We searched 11 sheets that contain tellurium for an effective electron mass of 0.11 mₑ within 0.01 mₑ, running GLLB-SC in GPAW 26.7.0 on one candidate at a time. The structures had been relaxed beforehand with r2SCAN. The minimum direct gap of each candidate was known from earlier calculations:

```json
[
  {"candidate": "In4TeSe2S", "minimum direct gap (eV)": 2.312},
  {"candidate": "BaIn2Te4", "minimum direct gap (eV)": 1.523},
  {"candidate": "Ga4TeSe2S", "minimum direct gap (eV)": 2.408},
  {"candidate": "BaSb2Te4", "minimum direct gap (eV)": 1.880},
  {"candidate": "In2TeSe", "minimum direct gap (eV)": 2.083},
  {"candidate": "BaBi2Te4", "minimum direct gap (eV)": 2.319},
  {"candidate": "GeBiSbTe4", "minimum direct gap (eV)": 1.547},
  {"candidate": "GeSnBi4Te8", "minimum direct gap (eV)": 0.696},
  {"candidate": "Al4TeSe2S", "minimum direct gap (eV)": 2.770},
  {"candidate": "Al4TeSeS2", "minimum direct gap (eV)": 2.625},
  {"candidate": "ZnSnTe2", "minimum direct gap (eV)": 2.028}
]
```

Among sheets that contain tellurium, earlier results had shown that the effective electron mass was mostly larger where the minimum direct gap was larger. We used this to pick candidates. The first candidate was BaBi2Te4, with an effective electron mass of 0.15 mₑ. Too high: the next choice was In2TeSe, whose minimum direct gap was smaller at 2.083 eV. The result was 0.20 mₑ. Against the rule, the result for In2TeSe was further from the target. Factors other than the minimum direct gap played a part, and the search went on. To bring the value down, we picked GeBiSbTe4, with a smaller minimum direct gap of 1.547 eV, and obtained 0.12 mₑ. That matched the target of 0.11 mₑ, so the search stopped after three runs.